## Search among crystals that contain gallium for a wanted band gap

The search covers 9 crystals that contain gallium. Sought: a band gap of 2.07 eV within 0.10 eV, calculated with PBE in GPAW 26.7.0, one candidate per run. Before these calculations, each structure was relaxed with PBEsol.

Listed below, the mean atomic mass of every candidate, known beforehand.

\begin{tabular}{lr}
\hline
candidate & mean atomic mass (u) \\
\hline
AlGaAu (R-3m) & 97.9 \\
YAlGaN3 (Cm) & 37.9 \\
Ga2AsN (P3m1) & 57.1 \\
AlGa2N3 (I-4m2) & 34.7 \\
Ga5InSb3P3 (Cm) & 76.8 \\
GaInP2 (Pmn2\_1) & 61.6 \\
Ga3InSbAs3 (Cm) & 83.8 \\
Ga2SbAs (R3m) & 84.0 \\
Ga2AsP (R3m) & 61.3 \\
\hline
\end{tabular}

Among crystals that contain gallium, those with a higher mean atomic mass have mostly had a smaller band gap in earlier results. The choice follows this trend.

Run 1: AlGa2N3. Result 2.54 eV. Since the value is above the target, Ga2AsN follows, with its higher mean atomic mass of 57.1 u. It gives 0.00 eV. The last two results, joined by a straight line, place the target near a mean atomic mass of 38.8 u. Of the remaining candidates, YAlGaN3 (37.9 u) is closest. Result 2.38 eV. Search ended without a match after three runs. From the results so far and the search rule, the wanted crystal should have a mean atomic mass between 37.9 u and 57.1 u, but no untried candidate falls in that range. Closest result: YAlGaN3, at 2.38 eV.